At which biaxial strain in the (10-10) plane does the volume per atom of MgZn3O4 (R3m) come to 12.334 Å³, within 0.009 Å³? The question is addressed by calculations with PBE, carried out in VASP. Runs can be carried out at -1.5, -1, -0.5 and 0 %, and at no other settings.

At -0.5 %, the initial calculation yields 12.276 Å³. Given that stretching a crystal usually gives it more volume, and that the present value is too low, the setting 0 % follows. Its result is 12.338 Å³. In total two runs were needed, as this result falls within the tolerance. From interpolation between the runs, a value of exactly 12.334 Å³ is expected at about -0.032 %.